Find the biaxial strain in the (0001) plane that brings the static permittivity of AlGaO3 (R3c) to 13.52 within 0.10. Calculations use r2SCAN in the unnamed code. The available settings are 0, +1.2, +2.4 and +3.6 %. Runs cannot be performed anywhere else.

At 0 % the result is 12.05.

Since the first run was already at an end of the range and came out too low, all remaining settings lie on one side. +1.2 % is next and gives 12.72.

A linear estimate from the last two runs puts the target near +2.6 %. We take the closest setting, +2.4 %, and obtain 13.52.

The result agrees with the target of 13.52 within the tolerance, so no further runs are needed.